Which of 13 crystals that contain magnesium has a band gap of 4.6 eV, within 0.1 eV? To answer this, the band gap is calculated with PBEsol in Quantum ESPRESSO for one candidate after another. For each candidate, the mean nearest-neighbour distance has been calculated before. These values are collected in the table below.

```
candidate                  mean nearest-neighbour distance (Å)
Ba2MgO3 (P-3m1)                                         2.5166
MgSiO3 (C2/c)                                           1.7027
Mg2CdO3 (Immm)                                          2.1172
Mg3CuAg4 (C222)                                         2.7472
Mg2Zn2Te2SeS (Pm)                                       2.4884
RbMgH3 (cubic perovskite)                               2.2026
Mg2Hg3Te5 (Imm2)                                        2.7984
Y2MgNiCu (Cmmm)                                         2.7262
Mg3ZnCd2Te6 (Cm)                                        2.7229
MgTa2O6 (Cmmm)                                          1.9494
SrMg2P2 (P-3m1)                                         2.6908
Mg2CdAu (Heusler)                                       2.8857
MgZnGe2O4 (P3m1)                                        2.0107
```

The selection is guided by a trend seen in earlier results for crystals that contain magnesium: a larger mean nearest-neighbour distance mostly comes with a smaller band gap.

The first candidate is SrMg2P2, and its band gap comes out at 1.3 eV. That is too low. A candidate with a smaller mean nearest-neighbour distance is needed, so MgSiO3 (1.7027 Å) comes next and gives 4.6 eV. That value is close enough to 4.6 eV, so this crystal is the one sought, found after two runs.